Goal: find the biaxial strain in the (11-20) plane at which ScAlO3 (R32) has a strain normal to the plane of −0.703 % (±0.100 %). All runs used rigid-ion Morse in LAMMPS 22 Jul 2025. Runs are only available at -1.5, -0.75, +0.75 and +1.5 %.

First run at −0.75 %, result 0.661 %.

So far the result is too high. Because a crystal that is stretched in a plane usually gets thinner across it, the setting moves to +1.5 %, which gives −1.267 %.

The last two runs, joined by a straight line, put the target near +0.84 %. The closest available, +0.75 %, gives −0.635 %.

Close enough to −0.703 %, so that ends the search after three runs.